## Finding the biaxial strain in the (010) plane for a set minimum direct gap in HfZn2SnO6 (P2_1/c)

Here, PBE calculations in CP2K locate the biaxial strain in the (010) plane that gives HfZn2SnO6 (P2_1/c) a minimum direct gap of 2.67 eV to within 0.04 eV. Before these calculations, a relaxation with PBEsol fixed the crystal structures. Only the settings -3, -1.5, 0, +1.5 and +3 % are available for this search.

Starting at -3 %, the calculation gives 2.82 eV. The first result, from a setting at the end of the range, lies above the target. The remaining settings all lie on one side, and the search picks 0 % from them. This run returns 2.47 eV. A straight line through the two latest results meets the target near -1.7 %. The closest available setting is -1.5 %, which gives 2.66 eV. The search stops at -1.5 %, which gives 2.66 eV and so meets the target. It needed three runs.